## Selecting from crystals of space group P4/mmm by formation energy

The formation energy is to be −2.491 eV/atom, within 0.100 eV/atom, for one of 12 crystals of space group P4/mmm. Candidates are calculated singly with PBEsol, using GPAW 26.7.0.

For reference, earlier calculations provide the mean nearest-neighbour distance of every candidate:

```
candidate	mean nearest-neighbour distance (Å)
Sr2AlBiO6	2.11
ZrGa5Co	2.55
CaTaNO2	2.15
AgPb	3.10
MgScNO	2.18
Ga2PtRh	2.63
Nb2RuMo	2.74
Hf2VRu	2.79
NbRu	2.72
HfTi2PbO6	2.07
RbVO2	2.41
AgRh3	2.66
```

In earlier results for crystals of space group P4/mmm, the mean nearest-neighbour distance and formation energy mostly rise together, a larger mean nearest-neighbour distance going with a higher formation energy. This shapes the choice.

1. The calculation for Sr2AlBiO6, taken first, gives −2.247 eV/atom.
2. Above target, so the next candidate has a smaller mean nearest-neighbour distance. This is HfTi2PbO6, at 2.07 Å, giving −2.428 eV/atom.

That is close enough to the target, so this crystal is the answer.